The task is to find the biaxial strain in the (0001) plane at which AlGaO3 (R3c) has a minimum direct gap of 4.080 eV, within 0.030 eV. Calculations with PBEsol, run in Quantum ESPRESSO, provide the answer. The available runs cover -1.2, 0, +1.2 and +2.4 % and nothing in between.

We start at 0 % and obtain 3.993 eV. To see which way the value moves after a first result that is too low, we add a run at −1.2 % and obtain 4.138 eV. Between −1.2 % and 0 %, neighbours among the available settings, the results bracket the target of 4.080 eV without either landing inside the tolerance. −1.2 % comes closest, at 4.138 eV. Linear interpolation places the target at about −0.7 %.